### Matching a target bulk modulus among crystals of three elements

The aim is to find, among 11 crystals of three elements, one with a bulk modulus of 134 GPa, to within 6 GPa. Candidates are calculated one after another with PBE, using the unnamed code. Earlier calculations give the following values of mean nearest-neighbour distance for the candidates.

```
candidate  structure  mean nearest-neighbour distance (Å)
Al3As2P         P3m1                               2.4304
Ga7Sb3P4          R3                               2.4522
Si2Ge2Sn         R3m                               2.4668
Co3HgC         Pm-3m                               2.0839
Rb6BiAs       P4/mmm                               3.8239
ScGa3C3     P6_3/mmc                               2.1014
Sc4CN3         Pm-3m                               2.2765
Sc3GaO6          R-3                               2.0488
Co4SiGe3          R3                               2.3495
Y3Mg4Sc        Im-3m                               3.2528
LiRh2Si2      P4/mbm                               2.5063
```

Among crystals of three elements, a larger mean nearest-neighbour distance has mostly gone with a lower bulk modulus in earlier results. The search uses this to pick candidates. The search begins with Co4SiGe3, whose bulk modulus is 168 GPa. Since the value lies above the target, we take LiRh2Si2, whose mean nearest-neighbour distance is larger at 2.5063 Å. Its result is 166 GPa. Too high, so a larger mean nearest-neighbour distance is wanted next. Y3Mg4Sc, with 3.2528 Å, gives 43 GPa. After three runs, the search ends without a match. The results so far, together with the rule that guided the search, place the wanted mean nearest-neighbour distance between 2.5063 Å and 3.2528 Å, but none of the untried candidates falls in that range. The closest result was that of LiRh2Si2, at 166 GPa.